Goal: find which of 14 films with (110) faces that contain carbon has a density of states near the Fermi level of 0.504 states/eV per atom, within 0.010 states/eV per atom. The density of states near the Fermi level is calculated for one candidate at a time with PBE in VASP 6.6.1.

Earlier calculations give the mean nearest-neighbour distance of every candidate:

```json
[
  {"candidate": "HfTiCN(110)", "crystal structure": "P4/mmm", "film": "9.0 Å", "mean nearest-neighbour distance (Å)": 2.15},
  {"candidate": "Zr5CN4(110)", "crystal structure": "I4/mmm", "film": "9.2 Å", "mean nearest-neighbour distance (Å)": 2.21},
  {"candidate": "Hf2TiC3(110)", "crystal structure": "–", "film": "10 Å, Ti at the surface", "mean nearest-neighbour distance (Å)": 2.18},
  {"candidate": "ZrHfC2(110)", "crystal structure": "P4/mmm", "film": "9.4 Å", "mean nearest-neighbour distance (Å)": 2.29},
  {"candidate": "Ta2NbSiC2(110)", "crystal structure": "I4mm", "film": "8.7 Å", "mean nearest-neighbour distance (Å)": 2.20},
  {"candidate": "Hf6C5(110)", "crystal structure": "C2/m", "film": "14.1 Å", "mean nearest-neighbour distance (Å)": 2.20},
  {"candidate": "Ta2VC3(110)", "crystal structure": "I4/mmm", "film": "4.4 Å", "mean nearest-neighbour distance (Å)": 2.10},
  {"candidate": "TiTaC2(110)", "crystal structure": "P4/mmm", "film": "11.0 Å", "mean nearest-neighbour distance (Å)": 2.13},
  {"candidate": "HfNbC2(110)", "crystal structure": "P4/mmm", "film": "4.6 Å", "mean nearest-neighbour distance (Å)": 2.20},
  {"candidate": "Pd2BC2(110)", "crystal structure": "I4/mmm", "film": "8.2 Å", "mean nearest-neighbour distance (Å)": 1.71},
  {"candidate": "VCrBC(110)", "crystal structure": "–", "film": "8 Å, Cr at the surface", "mean nearest-neighbour distance (Å)": 2.01},
  {"candidate": "ZrHfCN(110)", "crystal structure": "P4/mmm", "film": "9.2 Å", "mean nearest-neighbour distance (Å)": 2.22},
  {"candidate": "TaVC2(110)", "crystal structure": "P4/mmm", "film": "4.4 Å", "mean nearest-neighbour distance (Å)": 2.07},
  {"candidate": "TaC(110)", "crystal structure": "rock salt", "film": "9.5 Å", "mean nearest-neighbour distance (Å)": 2.17}
]
```

In films with (110) faces that contain carbon, mean nearest-neighbour distance is a useful guide, since earlier results mostly pair a larger mean nearest-neighbour distance with a lower density of states near the Fermi level.

HfNbC2(110) is calculated first and gives 0.328 states/eV per atom. Since the value is too low, VCrBC(110) is tried next for its smaller mean nearest-neighbour distance of 2.01 Å. It gives 0.703 states/eV per atom. A straight line through the last two results puts the target at a mean nearest-neighbour distance of about 2.11 Å. Of those left, Ta2VC3(110) comes nearest (2.10 Å) and gives 0.461 states/eV per atom. The last two results give a linear estimate of about 2.08 Å for the mean nearest-neighbour distance. Among the remaining crystals TaVC2(110) is closest, at 2.07 Å. It gives 0.505 states/eV per atom. Close enough to 0.504 states/eV per atom, so this crystal is the one looked for.